We search 14 crystals that contain lead for one with a formation energy of -0.91 eV/atom, allowing 0.10 eV/atom either way. Each candidate is calculated on its own, with LDA in VASP. Earlier calculations give us the volume per atom of every candidate, listed here:

| candidate | structure | volume per atom (Å³) |
|---|---|---|
| SiGePb2O8 | Pm | 10.978 |
| PbS | NiAs type | 25.369 |
| Ti2SnPb3O9 | Pmm2 | 12.546 |
| Ca2ZrPbO6 | P4/mmm | 13.881 |
| PbBi2Te4 | I-4m2 | 34.537 |
| SrHf2PbO6 | Fm-3m | 13.497 |
| Mg2Pb | antifluorite | 25.644 |
| Ta3PbS6 | P6_3/mcm | 20.772 |
| TaPbSeS | P31m | 21.938 |
| GePbCO | P3m1 | 15.447 |
| ZrTiPb2O6 | I4mm | 12.977 |
| HfTi2Pb3O9 | Pmm2 | 12.694 |
| Ge9Pb | Imm2 | 24.144 |
| SiPb4IBr3 | P-43m | 38.128 |

Here is a helpful pattern from earlier results: among crystals that contain lead, the volume per atom and the formation energy mostly rise together. So we let the volume per atom guide our choice. Our first candidate, PbS, gives -0.57 eV/atom. The value is above the target. We move to a smaller volume per atom and pick TaPbSeS, with 21.938 Å³, which gives -0.87 eV/atom. That is the crystal we wanted. The search ends here.